At which biaxial strain in the (0001) plane does the mean nearest-neighbour distance of Al2PN (P3m1) reach 2.011 Å, within 0.001 Å? I answer this question with calculations using PBEsol in VASP. The available data are limited to the settings -2.4, -1.2, 0, +1.2 and +2.4 %.

The first run, at 0 %, gives 2.025 Å.

The value so far is too high. Since stretching a crystal usually moves its atoms apart, I move to -2.4 %, which gives 2.012 Å. With this result inside the tolerance, no further runs are needed. The search took two runs.